# Which biaxial strain in the (001) plane brings HfNi4Sn (F-43m) to the wanted strain normal to the plane

At which biaxial strain in the (001) plane does HfNi4Sn (F-43m) reach a strain normal to the plane of 1.159 %, within 0.200 %? I worked this out with PBEsol calculations in VASP. For the setting itself, the options are limited to -2, -1, +1 and +2 %.

I started at +2 %, which gave -2.109 %. With the current value too low, and given that a crystal that is stretched in a plane usually gets thinner across it, the sensible next step was -1 %. It produced 1.169 %.

Since that falls inside the tolerance, no further runs were needed. In total it took two runs. For exactly 1.159 %, interpolating between the runs suggests roughly -0.99 %.